Finding the share of Mo replaced by Ta that gives WMo3N4 (P-6m2) a chosen mean nearest-neighbour distance

At which share of Mo replaced by Ta does the mean nearest-neighbour distance of WMo3N4 (P-6m2) come to 2.1678 Å, within 0.0030 Å? We answer this with r2SCAN calculations in the unnamed plane-wave code. Only the following settings can be computed: 0, 33.3, 66.7 and 100 %.

The first run is at 66.7 %. It gives 2.1945 Å. The value is too high. With one run, the direction is unclear. We add a run at 0 %, with result 2.1593 Å. The target lies between the results at 0 % and 66.7 %. So the next run is at 33.3 %, between them. It gives 2.1737 Å. No available setting meets the target of 2.1678 Å. It falls between the results for 0 % and 33.3 %. These two settings are neighbours. Neither is close enough. The nearer one is 33.3 % at 2.1737 Å. Linear interpolation puts the target near 20 %.